Searching crystals that contain molybdenum for a wanted volume per atom

Here we have 12 crystals that contain molybdenum, and we want the one whose volume per atom is 16.47 Å³, give or take 0.30 Å³. The volume per atom of each candidate gets calculated with PBE in SIESTA, one after the other. Each candidate comes with a known mean atomic mass:

| candidate | structure | mean atomic mass (u) |
|---|---|---|
| Ti2MoN3 | P-3m1 | 39 |
| WMo | CsCl type | 140 |
| Cr2WMoN4 | P3m1 | 55 |
| W3MoO12 | Amm2 | 52 |
| AuMo3 | Fm-3m | 121 |
| AlMo2 | fluorite | 73 |
| TiMoSi2 | Pmm2 | 50 |
| AgMo | P4/nmm | 102 |
| HfCrMo2 | P2/m | 106 |
| TaW4Mo3 | Pm | 151 |
| WMo | Cmm2 | 140 |
| Mo2Pb3O7 | I4/mmm | 77 |

Here is what guides the choice: among crystals that contain molybdenum, a higher mean atomic mass mostly goes with a larger volume per atom, going by earlier results.

1. Starting with Mo2Pb3O7, we get a volume per atom of 14.24 Å³.
2. Below the target. Next is HfCrMo2, whose mean atomic mass is higher at 106 u, giving 16.09 Å³.
3. Taking a straight line through the last two results, the target lands at a mean atomic mass near 112 u, so we try AuMo3, at 121 u, and get 16.42 Å³.

Here we have it: this crystal is the one we wanted.